The question addressed here is which biaxial strain in the (10-10) plane gives Li3N (P6/mmm) a minimum direct gap of 1.38 eV, to within 0.02 eV. Runs are carried out with PBEsol in FLEUR. Only the settings -3, -1.5, 0, +1.5 and +3 % are available for these runs.

The search begins at -3 %, where the value is 1.47 eV. Next is -1.5 %, which gives 1.38 eV. It was chosen because the first run, at an extreme of the range, gave a value above the target, so only one side of the range was left to search. That lies within tolerance of the target of 1.38 eV, and the search stops after two runs.